Finding the biaxial strain in the (001) plane that gives BaHf2PbO6 (P4/mmm) a wanted volume per atom

For BaHf2PbO6 (P4/mmm), the volume per atom is to be brought to 13.929 Å³, within 0.020 Å³, by choosing the biaxial strain in the (001) plane. Calculations with PET-OMAD-S in UPET 0.3.1 at different settings settle the question. Here the available settings are -2.4, -1.6, -0.8 and 0 %, and results exist for no others.

The first run, at 0 %, gives 14.098 Å³. As the value we have is too high, we use the fact that stretching a crystal usually gives it more volume to decide where to go next. This points to -0.8 %, for which the calculation gives 13.931 Å³. Since this lies within the tolerance of the target value, we stop here, having made two runs in total.